Calculations with PET-MAD-S 1.6 in UPET determine the strain along [010] under uniaxial stress at which the uniaxial stress of ScTaB2 (Pmn2_1) comes to -3.880 GPa, within 0.500 GPa. The available settings are limited to -1.5, -0.75, +0.75 and +1.5 %.

The search starts at -1.5 %, which gives -5.162 GPa.
So far the value was too low. The next setting, -0.75 %, lies on the side indicated by the fact that more stretching needs more tensile stress. Its result was -2.530 GPa.
Between the adjacent settings -1.5 % and -0.75 %, the result passes the target of -3.880 GPa. Both values miss the tolerance. The best available is -1.5 %, giving -5.162 GPa. Interpolating linearly, the target would be reached at about -1.13 %.